### Tuning the mean nearest-neighbour distance of WMo3 (P2/m) by strain along [100] under uniaxial stress

This section determines the strain along [100] under uniaxial stress for which WMo3 (P2/m) has a mean nearest-neighbour distance of 2.696 Å, with a tolerance of 0.001 Å. The calculations were done with GPAW 26.7.0 at the PBEsol level. Only the settings 0, +1.5, +3 and +4.5 % can be run.

The first run, at +1.5 %, gives 2.705 Å. Too high. With a single point the direction is undetermined, so 0 % is tried next and gives 2.712 Å. A linear estimate from the last two points puts the target near +3.4 %. The run at +3 %, the closest available setting, gives 2.701 Å. A straight line through the last two points meets the target at about +4.4 %, so the next run is at +4.5 %, the nearest available setting. It gives 2.696 Å. This meets the target of 2.696 Å within the tolerance, and the search stops here.